### Al5P4N (Imm2): finding the strain along [010] under uniaxial stress that gives the wanted uniaxial stress

This report tracks a search: we vary the strain along [010] under uniaxial stress for Al5P4N (Imm2) until its uniaxial stress reaches 1.097 GPa within 0.200 GPa, calculating with PBE in VASP 6.6.1. At present the workflow accepts just the settings -1.6, -0.8, +0.8 and +1.6 %.

The first run, at +1.6 %, gives 2.240 GPa. The result so far is too high. Since more stretching needs more tensile stress, the search moves to +0.8 %, which gives 1.141 GPa. That meets the tolerance, and the search for 1.097 GPa ends here.